For Ti2Si3C5 (P3m1), an effective hole mass of 1.56 mₑ is targeted, with a tolerance of 0.01 mₑ. The pressure is varied, and each setting is calculated with r2SCAN in VASP. Each calculation must use one of the settings 0, 2, 4 and 8 GPa. Settings outside this list are not available.

At 8 GPa, the result is 1.39 mₑ. The first run was made at an extreme setting. Its result was too low. This left only the settings on one side as candidates. The next choice was 2 GPa, which gave 1.52 mₑ.

A linear estimate from the last two results points to about 0.2 GPa. The run at 0 GPa, the closest available setting, gives 1.56 mₑ. The result meets the target of 1.56 mₑ within the tolerance. No further run is needed, and the search ends after three runs.